## Setting the ionisation energy of C (diamond) through the thickness of a hydrogen-capped film with (110) faces

The goal is an ionisation energy of 3.94 eV for C (diamond), within 0.04 eV. We look for the thickness of a hydrogen-capped film with (110) faces that gives it. The runs use r2SCAN in VASP. Nothing between the listed points is computed. The available settings are 3.8, 5, 6.3 and 7.5 Å.

We start at 5 Å. The result is 3.53 eV. This falls short. One run cannot show the direction, so we check 7.5 Å. It gives 3.20 eV.

Wrong direction. The next run is at 3.8 Å, on the other side. The result is 3.91 eV. That is close enough to the target. The search took three runs.